**Screening crystals with the wurtzite structure by minimum direct gap**

We searched 12 crystals with the wurtzite structure for a minimum direct gap of 3.871 eV within 0.100 eV, running WC in FLEUR on one candidate at a time. The structures had been relaxed beforehand with r2SCAN.

The table gives the mean atomic mass of each candidate, known in advance.

```
candidate  mean atomic mass (u)
CdS                          72
ZnS                          49
ZnSe                         72
AlP                          29
MgO                          20
CdSe                         96
AlAs                         51
SnC                          65
SiGe                         50
BP                           21
SiC                          20
GaAs                         72
```

Earlier results for crystals with the wurtzite structure showed that those with a higher mean atomic mass mostly had a smaller minimum direct gap, and this guided the choice.

1. We started with SnC, which gave 0.872 eV.
2. To bring the value up, we picked SiC, with a lower mean atomic mass of 20 u, and obtained 3.889 eV.

It met the target of 3.871 eV, so no further crystals were examined.